The task is to find the share of Si replaced by Sn that brings the mean nearest-neighbour distance of TiSi3O8 (P3m1) to 1.6744 Å within 0.0100 Å. To this end, calculations were performed with MACE-MPA-0 in MACE. Calculations can be carried out only at the following settings: 0, 33.3, 66.7 and 100 %.

The initial run was made at 100 % and produced 1.8847 Å.

The first run used the setting at one end of the range, and its value came out too high. That leaves only the settings on one side, so 66.7 % is tried next. It gives 1.7525 Å.

A linear estimate from the last two results places the target at about 47 %. The run was made at 33.3 %, the closest setting available, and yielded 1.6748 Å.

The result is within the tolerance, so no further runs are required.